Finding the thickness of a hydrogen-capped film with (110) faces at which SiGe (zinc blende) reaches the wanted band gap

The task was to find, by calculation with HSE06 in VASP 6.6.1, the thickness of a hydrogen-capped film with (110) faces at which SiGe (zinc blende) has a band gap of 1.888 eV within 0.060 eV. The structures used here come from an earlier relaxation with PBEsol, not with the method used for these values. Keep in mind that we can run it at 3.9, 5.9, 7.9 and 9.8 Å, and at no other setting.

At 3.9 Å, the first calculation gave 2.916 eV. The first run was at one end of the available settings, and its result came out too high. That leaves only the settings on one side, so the next run used 5.9 Å, which gives 2.217 eV. The result moved towards the target but didn't reach it, so I went on to 7.9 Å, which gave 1.900 eV. With 1.900 eV at 7.9 Å, the target is met. In all, this took three runs.

The runs described so far are listed below in the order they were made.

```
thickness (Å)  band gap (eV)
3.9                    2.916
5.9                    2.217
7.9                    1.900
```